Search among films that contain oxygen for a chosen electron affinity

Among 12 films that contain oxygen, one is sought whose electron affinity lies within 0.200 eV of 5.713 eV. Candidates are calculated one after the other, using PBE+D3 in SIESTA 5.4.2. All calculations start from structures that had been relaxed with PBE. The band gaps of the candidates come from earlier calculations. They are as follows.

| candidate | crystal structure | film | band gap (eV) |
|---|---|---|---|
| NaLaSeO(11-20) | R3m | 4.0 Å | 2.901 |
| Mg2As2O7(110) | C2/m | 10.4 Å | 3.190 |
| Si2SeO3(001) | – | 7 Å, Se at the surface | 2.470 |
| SiGeO4(110) | C222_1 | 10.1 Å | 3.802 |
| CaLaAlO4(100) | I4mm | 3.7 Å | 3.671 |
| AlGaO3(11-20) | R3c | 9.9 Å | 2.096 |
| GeSnO4(110) | I4_1md | 7.0 Å | 1.594 |
| Al2O3(10-11) | R-3c | 7.9 Å | 3.556 |
| Ga2O3(100) | C2/m | 12.1 Å | 1.928 |
| AlInO3(11-20) | R3c | 10.4 Å | 1.724 |
| CsClO4(001) | F-43m | 16.2 Å | 5.375 |
| SnO2(0001) | P3_221 | 8.5 Å | 1.782 |

The choice is guided by earlier results for films that contain oxygen. In these, a larger band gap mostly comes with a smaller electron affinity.

First candidate: Mg2As2O7(110), with an electron affinity of 4.111 eV. The result is below the target. The next candidate should have a smaller band gap. AlGaO3(11-20), at 2.096 eV, gives 4.933 eV. Below the target. The search turns to GeSnO4(110), whose band gap is 1.594 eV, a smaller value. Its result is 6.285 eV. A linear estimate from the last two results gives a band gap of about 1.806 eV. The closest remaining candidate is SnO2(0001), at 1.782 eV. The result is 5.627 eV. The crystal meets the target. No further candidates are needed.